### Search over share of C replaced by Ge for a chosen distance to the site's neighbours in Sc2C (CdI2 type)

This section records a search for the share of C replaced by Ge that brings the distance to the site's neighbours of Sc2C (CdI2 type) to 2.2805 Å, with a tolerance of 0.0100 Å. All runs use HSE06 in the unnamed code. Calculations are available only at the following settings: 0, 5.56, 11.11 and 25 %.

At 11.11 %, the first run yields 2.5553 Å. The value is too high. As a single run gives no direction, a second is made at 5.56 %, giving 2.5421 Å. That moved towards the target without reaching it, so the search goes further, to 0 %, which gives 2.2768 Å. This is within the tolerance, and the search ends after three runs.